Take Y6ScInN8 (C2/m). Which biaxial strain in the (001) plane gives it a volume per atom of 13.874 Å³, to within 0.030 Å³? We'll find out by running PBEsol in VASP 6.6.1. The choices are -1, 0, +1 and +2 %. Those are the only settings we can run.

At 0 %, the result is 13.693 Å³. That's our starting point. Our value is too low. Because stretching a crystal usually gives it more volume, the next step is +2 %. It gives 14.087 Å³.

The straight line through the last two results reaches the target near +0.9 %. So next is +1 %, the closest we have. That gives 13.889 Å³. This one is within the tolerance. So we are finished. It took three runs.